Calculations with PBEsol in VASP 6.6.1 were made, one candidate at a time, to find which of 9 crystals that contain lithium had an elastic constant C12 of 11.04 GPa within 2.00 GPa. The table below lists the volume per atom of each candidate, taken from earlier calculations.

```
candidate     structure  volume per atom (Å³)
Li3Pb             Fm-3m                  18.0
BaLi4N2        I4_1/amd                  14.7
KLiCdTe2          I-4m2                  30.2
Li2AgAu         Heusler                  14.6
Li2S       antifluorite                  15.1
Li2CdGe         Heusler                  15.9
Li2AuGe           F-43m                  14.5
LiGeBSe4            I-4                  22.1
LiHF2              R-3m                   8.4
```

Among crystals that contain lithium, earlier results had shown that the elastic constant C12 was mostly lower where the volume per atom was larger. The candidates were picked with this in mind. Li2CdGe came first and gave an elastic constant C12 of 41.80 GPa. Being too high, the result pointed to a larger volume per atom. LiGeBSe4 (22.1 Å³) was calculated next and gave 12.70 GPa. This crystal met the target within the tolerance, so the search ended here.